Which of 9 point defects in crystals that contain oxygen has a change in volume per atom of 3.14 %, within 0.10 %? Candidates are calculated one at a time with r2SCAN+D3(BJ) in the unnamed plane-wave code. The following table gives the distance to the site's neighbours of every candidate. These values come from earlier calculations.

```
candidate	crystal structure	defect	mean distance to neighbours (Å)
YGaO3	P6_3cm	Zn-doped, cell of 30 atoms	2.0250
TiSiO4	P-6m2	Al-doped, cell of 36 atoms	1.7348
NiO2	CdI2 type	Cu-doped, cell of 27 atoms	1.9105
Ba2LaTaO6	R-3	Ti-doped, cell of 40 atoms	1.9743
VO2	P4_2/mnm	S-doped, cell of 24 atoms	2.3293
Sr2HfTiO6	I4/m	Bi-doped, cell of 40 atoms	2.1644
GeO2	rutile	Cu-doped, cell of 24 atoms	1.9075
CdSn5O6	Pmm2	8.33% N	2.1513
BaTiO3	Amm2	Mo-doped, cell of 40 atoms	2.0182
```

Among point defects in crystals that contain oxygen, a larger distance to the site's neighbours has mostly gone together with a larger change in volume per atom in earlier results, and the choice was made accordingly.

The search begins with CdSn5O6 with 8.33% N, which gives 1.24 %. Too low a value calls for a larger distance to the site's neighbours. The next candidate, S-doped VO2 with 2.3293 Å, gives 12.14 %. A straight line through the last two results puts the target at a distance to the site's neighbours of about 2.1823 Å. Of the crystals left, Bi-doped Sr2HfTiO6 comes nearest, at 2.1644 Å, and gives 1.65 %. Based on the results and the rule used to guide the search, the crystal sought should have a distance to the site's neighbours between 2.1644 Å and 2.3293 Å. None of the remaining candidates falls within these limits, so the search was stopped. The nearest value came from Bi-doped Sr2HfTiO6 (1.65 %).